## Finding the pressure at which Sr2ZrSnO6 (P4/mmm) reaches a given mean nearest-neighbour distance

Using PBEsol in GPAW 26.7.0, we search for the pressure at which the mean nearest-neighbour distance of Sr2ZrSnO6 (P4/mmm) lies within 0.002 Å of 2.171 Å. We are restricted to the settings 0, 3, 6, 9 and 12 GPa, and no other runs can be performed.

A first calculation at 0 GPa yields 2.207 Å. So far the value is too high. Since pressure usually brings the atoms closer together, the next setting should lie on the side that corrects this, and we therefore try 3 GPa, which gives 2.194 Å.

A linear estimate from the last two points puts the target at roughly 8.3 GPa, so the next run is at 9 GPa, the nearest setting we can use. It yields 2.170 Å. At 9 GPa we obtain 2.170 Å, within the tolerance of the target, and the search is complete after three runs.

For reference, every run from this exercise is collected in the following table in the order it was carried out.

```
pressure (GPa)  mean nearest-neighbour distance (Å)
0                                             2.207
3                                             2.194
9                                             2.170
```